The aim here is to find the pressure for which NaH (rock salt) has a shear modulus of 33.8 GPa, within 0.7 GPa, using PBE calculations in Quantum ESPRESSO. Runs are limited to 0, 3, 6 and 12 GPa, and no intermediate settings are available.

At 0 GPa, the starting point, the result is 19.4 GPa. At the extreme setting used first, the value was too low. Settings on one side are therefore the only ones left, and 6 GPa was tried next. It gave 28.1 GPa. Drawing a straight line through the two most recent points gives about 9.9 GPa for the target. The closest setting we can use is 12 GPa, and it yields 33.8 GPa. This agrees with the target of 33.8 GPa within the tolerance, and the search ends after three runs.

All runs mentioned in this section appear in the table that follows, arranged in the order of their execution.

```
pressure (GPa)  shear modulus (GPa)
0                              19.4
6                              28.1
12                             33.8
```